For ScBiSb2Te4Se2 (single layer), the strain along a shortest lattice vector under uniaxial stress is to be found at which the band gap equals 0.86 eV within 0.01 eV. Runs are made with PBE in GPAW. Calculations are available only at the settings -1.5, 0, +1.5 and +3 %.

The search is begun at +1.5 %, where 0.82 eV is found. Too low a value is obtained, and with one run alone the direction cannot be judged. A second run at −1.5 % gives 0.88 eV.

A straight line through the last two runs reaches the target at about −0.5 %. The nearest available setting, 0 %, gives 0.86 eV. The target of 0.86 eV is thus reached within the tolerance, and the search ends here.